Solution: choosing among films that contain aluminium by electron affinity

Using r2SCAN+D4 in VASP, we calculate the electron affinity of 8 films that contain aluminium one by one until we find an electron affinity of 1.524 eV within 0.100 eV. Keep in mind that the geometries come from a PBEsol relaxation carried out beforehand. Previous calculations have already given the band gap of all candidates, summarised below.

```json
[
  {"candidate": "Al2AsP(11-20)", "crystal structure": "R3m", "film": "5.9 Å", "band gap (eV)": 0.546},
  {"candidate": "Al2GaInN4(010)", "crystal structure": "Cm", "film": "8.1 Å", "band gap (eV)": 1.843},
  {"candidate": "AlGa4Sb5(11-20)", "crystal structure": "R3m", "film": "8.7 Å", "band gap (eV)": 0.790},
  {"candidate": "LiAlO2(11-20)", "crystal structure": "R-3m", "film": "5.6 Å", "band gap (eV)": 4.133},
  {"candidate": "Al3InN4(11-20)", "crystal structure": "P3m1", "film": "8.0 Å", "band gap (eV)": 1.776},
  {"candidate": "Al4C3(11-20)", "crystal structure": "R-3m", "film": "8.3 Å", "band gap (eV)": 1.219},
  {"candidate": "InAlSb2(11-20)", "crystal structure": "P3m1", "film": "6.7 Å", "band gap (eV)": 0.663},
  {"candidate": "Al2O3(0001)", "crystal structure": "R-3c", "film": "6.5 Å", "band gap (eV)": 5.958}
]
```

In earlier work on films that contain aluminium, crystals with a larger band gap mostly had a smaller electron affinity. We rely on this trend, within films that contain aluminium, to pick the next candidate. Our first candidate, Al4C3(11-20), gives 3.688 eV. The value exceeds the target, so LiAlO2(11-20), with a larger band gap of 4.133 eV, comes next and gives 2.060 eV. That is too high, so the next candidate has a larger band gap: Al2O3(0001), with 5.958 eV. It gives 1.494 eV. This is the crystal that meets the target of 1.524 eV, so the search is complete.